Goal: among 13 crystals of space group R3, find one with a formation energy of −1.9819 eV/atom, within 0.0600 eV/atom. Formation energy is calculated one candidate at a time with rev-vdW-DF2 in VASP.

Earlier calculations supply mean nearest-neighbour distance for all candidates, listed below.

```json
[
  {"candidate": "TiAl3O6", "mean nearest-neighbour distance (Å)": 1.89},
  {"candidate": "MoSiSnO6", "mean nearest-neighbour distance (Å)": 1.86},
  {"candidate": "CrAlCl6", "mean nearest-neighbour distance (Å)": 2.33},
  {"candidate": "MnCrCl6", "mean nearest-neighbour distance (Å)": 2.34},
  {"candidate": "LiAgReI6", "mean nearest-neighbour distance (Å)": 2.79},
  {"candidate": "TiPtMoSe6", "mean nearest-neighbour distance (Å)": 2.55},
  {"candidate": "CrSiSnO6", "mean nearest-neighbour distance (Å)": 1.84},
  {"candidate": "FeRuCl6", "mean nearest-neighbour distance (Å)": 2.35},
  {"candidate": "TiFeCl6", "mean nearest-neighbour distance (Å)": 2.37},
  {"candidate": "CrNiBr3Cl3", "mean nearest-neighbour distance (Å)": 2.37},
  {"candidate": "CrRuCl6", "mean nearest-neighbour distance (Å)": 2.34},
  {"candidate": "Cr2Br3Cl3", "mean nearest-neighbour distance (Å)": 2.41},
  {"candidate": "NiSnBr6", "mean nearest-neighbour distance (Å)": 2.56}
]
```

Earlier results on crystals of space group R3 show a trend: where mean nearest-neighbour distance is larger, formation energy is mostly higher. Candidates are chosen with this in mind.

LiAgReI6 is run first and gives −0.5585 eV/atom. Result too high. Next candidate CrAlCl6, mean nearest-neighbour distance 2.33 Å, smaller than before. Result −1.4983 eV/atom. This is too high, so a crystal with a smaller mean nearest-neighbour distance comes next: MoSiSnO6, whose mean nearest-neighbour distance is 1.86 Å. It gives −2.0163 eV/atom. This crystal meets the target within tolerance. The search stops here.